## Screening point defects in crystals that contain nitrogen by defect formation energy

Of 11 point defects in crystals that contain nitrogen, one is sought whose defect formation energy is 8.917 eV, within 0.300 eV. Runs use SevenNet-l3i5 in SevenNet 0.13.0, one candidate after another. Each candidate has a known outward shift of the neighbours from earlier calculations. They are as follows.

```
candidate  crystal structure                                               defect  mean outward shift of neighbours (Å)
GaAlN2                  P3m1           Al vacancy (site 2 of 2), cell of 31 atoms                                   0.2
Sc4In3N7                C2/m    In-on-Sc antisite (site 1 of 2), cell of 28 atoms                                   0.0
Ge3N4                 P6_3/m                         Ge vacancy, cell of 27 atoms                                   0.1
Zr2Hf3N5                R-3m  N vacancy (next to 3 Hf and 3 Zr), cell of 29 atoms                                   0.0
ZrHf5N6                P-3m1           Hf vacancy (site 2 of 3), cell of 35 atoms                                   0.1
AlGa2N3               P6_3mc           Ga vacancy (site 2 of 2), cell of 35 atoms                                   0.2
Zn2SiGeN4                 Pc            N vacancy (site 2 of 4), cell of 31 atoms                                  -0.1
Ga2InN3                 P3m1           In vacancy (site 2 of 2), cell of 35 atoms                                   0.1
ZrTaN2                 P-6m2                  Ta-on-Zr antisite, cell of 36 atoms                                   0.0
Sc3Al2N5                R-3m                         Al vacancy, cell of 39 atoms                                   0.1
YSc4InN6                Cmmm    In-on-Sc antisite (site 2 of 2), cell of 24 atoms                                   0.0
```

In earlier results for point defects in crystals that contain nitrogen, the defect formation energy was mostly higher where the outward shift of the neighbours was larger. This rule, limited to point defects in crystals that contain nitrogen, informs the selection. The first candidate is the In-on-Sc antisite in Sc4In3N7, with a defect formation energy of 4.502 eV. Since the value is too low, the Al vacancy in GaAlN2 is chosen for its larger outward shift of the neighbours of 0.2 Å. Its result is 9.042 eV. That settles it: the Al vacancy in GaAlN2, with 9.042 eV, meets the target.